# Search among tungsten-doped crystals for a crystal with a set change in volume per atom

Among 12 tungsten-doped crystals, a crystal with a change in volume per atom of 0.8 %, within 0.1 %, is sought. Candidates are calculated one after the other with PBE in Quantum ESPRESSO 7.5. The distance to the site's neighbours of each candidate, as known from earlier calculations, is listed in the following table.

```
candidate	crystal structure	defect	mean distance to neighbours (Å)
TaNbCN	Pmm2	W-doped, cell of 32 atoms	2.22
HfTi3N4	R-3m	W-doped, cell of 32 atoms	2.18
Ti2CN	P4/mmm	W-doped, cell of 32 atoms	2.16
ScAl2InO6	R3	W-doped, cell of 40 atoms	2.12
ZrTi2N3	I4/mmm	W-doped, cell of 30 atoms	2.22
Zr3TiN4	Pm-3m	W-doped, cell of 32 atoms	2.31
Li2NbBiO6	R-3	W-doped, cell of 40 atoms	1.93
Li2HfMoO6	R3	W-doped, cell of 40 atoms	1.94
TaNb3N4	P-6m2	W-doped, cell of 32 atoms	2.21
Hf5Sb4	P6_3/mcm	W-doped, cell of 36 atoms	3.19
ZrHfTi2Si8	Cm	W-doped, cell of 24 atoms	2.69
Zr2HfCN2	I4mm	W-doped, cell of 30 atoms	2.30
```

Earlier results for tungsten-doped crystals show that those with a larger distance to the site's neighbours mostly have a smaller change in volume per atom. This trend is used to guide the choice of candidates.

A first calculation was made for W-doped Ti2CN, giving 0.2 %. To bring the result up, a candidate with a smaller distance to the site's neighbours is needed. The next calculation is for W-doped Li2NbBiO6, with a distance to the site's neighbours of 1.93 Å, and gives 0.7 %. With this result, the crystal sought is identified, and the search is stopped.